**Finding a crystal of chosen shear modulus among crystals that contain antimony**

This brief searches 11 crystals that contain antimony for a shear modulus of 56.9 GPa within 3.0 GPa. Candidates are calculated one by one with r2SCAN in the unnamed code.

Below is the mean nearest-neighbour distance of each candidate, taken from earlier calculations.

| candidate | structure | mean nearest-neighbour distance (Å) |
|---|---|---|
| Ga4GeSb2Se | I-42m | 2.517 |
| Ga4Sb2AsP | Pm | 2.466 |
| BaSr3Sb2O | I4mm | 2.921 |
| Sc2PdPtSb2 | P-4m2 | 2.742 |
| Ga3InSb4 | Amm2 | 2.679 |
| InSb | zinc blende | 2.839 |
| Mo2SbP | P-6m2 | 2.532 |
| K2TaSbO6 | Fm-3m | 2.151 |
| Mg2Bi3SbO12 | Cmm2 | 2.043 |
| ThSbTe | P4/nmm | 3.241 |
| ThSb2 | P4/nmm | 3.192 |

In crystals that contain antimony, as earlier results show, a lower shear modulus mostly accompanies a larger mean nearest-neighbour distance. The search uses this as a guide. A first calculation, for ThSbTe, gives 35.9 GPa. The result falls short, so a smaller mean nearest-neighbour distance is tried: BaSr3Sb2O, at 2.921 Å, gives 26.7 GPa. Contrary to the rule of thumb, the result for BaSr3Sb2O moves away from the target, so the mean nearest-neighbour distance is only a rough guide. The search continues. As the value is below the target, Mo2SbP is chosen next for its smaller mean nearest-neighbour distance of 2.532 Å. It yields 104.8 GPa. The straight line through the two latest results meets the target at a mean nearest-neighbour distance near 2.771 Å. The next candidate, Sc2PdPtSb2 (2.742 Å), returns 55.3 GPa. This crystal is the one sought, and the search ends.